Screening crystals that contain selenium for a chosen band gap

This search covers 11 crystals that contain selenium. The target is a band gap of 1.1 eV, within 0.1 eV, and each candidate gets its own G0W0@r2SCAN run in VASP 6.6.1. Before the calculations, the structures were relaxed with HSE06+D3.

The mean atomic mass of each candidate is already known:

```json
[
  {"candidate": "InSe (P6_3/mmc)", "mean atomic mass (u)": 97},
  {"candidate": "InSe (R3m)", "mean atomic mass (u)": 97},
  {"candidate": "GaSe (R3m)", "mean atomic mass (u)": 74},
  {"candidate": "Se2C (rutile)", "mean atomic mass (u)": 57},
  {"candidate": "Ga7InTe3Se5 (P3m1)", "mean atomic mass (u)": 86},
  {"candidate": "In2TeSe (P-3m1)", "mean atomic mass (u)": 109},
  {"candidate": "Se2C (Cmce)", "mean atomic mass (u)": 57},
  {"candidate": "Se2C (Pa-3)", "mean atomic mass (u)": 57},
  {"candidate": "Al2TeSe (P-6m2)", "mean atomic mass (u)": 65},
  {"candidate": "InSe (R-3m)", "mean atomic mass (u)": 97},
  {"candidate": "Se2C (P4_2/mnm)", "mean atomic mass (u)": 57}
]
```

Earlier results for crystals that contain selenium show that a higher mean atomic mass mostly goes with a smaller band gap. This guides the choice.

The search begins with Ga7InTe3Se5. The result is 1.3 eV.

The value is above the target. We move to a higher mean atomic mass and try InSe (P6_3/mmc) (97 u), which gives 1.5 eV.

InSe (P6_3/mmc) goes the wrong way, against the rule of thumb. The mean atomic mass alone does not decide the result. Since the result is too high, the next candidate has a higher mean atomic mass: In2TeSe, at 109 u, giving 1.1 eV.

This crystal fits, and the search is done after three runs.